Screening crystals of space group Pbam for a target formation energy

Task: find which of 11 crystals of space group Pbam has a formation energy of -2.7858 eV/atom, within 0.0800 eV/atom. Formation energy is calculated one candidate at a time with PBEsol in GPAW 26.7.0. The candidates and their mean nearest-neighbour distances, from earlier calculations:

| candidate | mean nearest-neighbour distance (Å) |
|---|---|
| Ta2Se5 | 2.4291 |
| Sc2Pt3Si2 | 2.5183 |
| Sr2Mn2O5 | 2.0572 |
| Zn2SiO4 | 1.8586 |
| Cs2HgS2 | 2.8085 |
| Cd2SnO4 | 2.1284 |
| Mg2SnO4 | 2.0357 |
| Ta2O5 | 1.8624 |
| Ca2SnO4 | 2.1537 |
| Ta2S5 | 2.2953 |
| Cs2HgTe2 | 3.1160 |

For crystals of space group Pbam, earlier results link a larger mean nearest-neighbour distance to a higher formation energy in most cases. This trend guides which candidate comes next. Cs2HgS2 is calculated first and gives -0.9000 eV/atom. To bring the value down, Ta2O5 (mean nearest-neighbour distance 1.8624 Å, so smaller) is tried: -2.7487 eV/atom. The target is met within the tolerance, and this crystal ends the search.